Looking for the strain along [100] under uniaxial stress that gives OsSbS (P2_1/c) a density of 10.253 g/cm³ (within 0.020 g/cm³). Using PBEsol in VASP 6.6.1. The available settings are 0, +1.5, +3 and +4.5 %. Nothing in between can be run.

Started at 0 %. Result: 10.375 g/cm³. The result is too high. From physics, stretching a crystal usually lowers its density. So the search goes to +1.5 %. It gives 10.290 g/cm³.

Right direction, not far enough. Next: +3 %. It gives 10.206 g/cm³. There is no setting that works. +1.5 % gives a result on one side of 10.253 g/cm³, +3 % on the other. Both are outside the tolerance. We keep +1.5 %, with 10.290 g/cm³, as the closest. Between the two, a straight line reaches the target at about +2.2 %.